Using SevenNet-0+D3(BJ) in SevenNet, we calculate the density of 8 crystals of space group Imm2 that contain tin one by one until a value of 8.57 g/cm³, within 0.10 g/cm³, is found. For all candidates, the mean atomic mass is known in advance, as given in the following table.

<table>
<tr><th>candidate</th><th>mean atomic mass (u)</th></tr>
<tr><td>SiGeSn2O8</td><td>38.84</td></tr>
<tr><td>Ti2SiSnO8</td><td>30.88</td></tr>
<tr><td>Zr2SiSnO8</td><td>38.10</td></tr>
<tr><td>SnSiO4</td><td>35.13</td></tr>
<tr><td>HfTi2Ni3Sn3</td><td>89.60</td></tr>
<tr><td>SiGe2SnO8</td><td>35.00</td></tr>
<tr><td>Hf2SiSnO8</td><td>52.65</td></tr>
<tr><td>HfSi2SnO8</td><td>40.11</td></tr>
</table>

Earlier results for crystals of space group Imm2 that contain tin show a tendency for the density to be higher when the mean atomic mass is higher. This is used to guide the selection. The search begins with HfSi2SnO8. Its density is 6.57 g/cm³. Because this is too low, the search moves to Hf2SiSnO8, a crystal with a higher mean atomic mass of 52.65 u. Its result is 7.73 g/cm³. Since the result is too low, the next candidate should have a higher mean atomic mass. We choose HfTi2Ni3Sn3, with 89.60 u, and obtain 8.50 g/cm³. With this result, the crystal sought has been found, after three runs in total.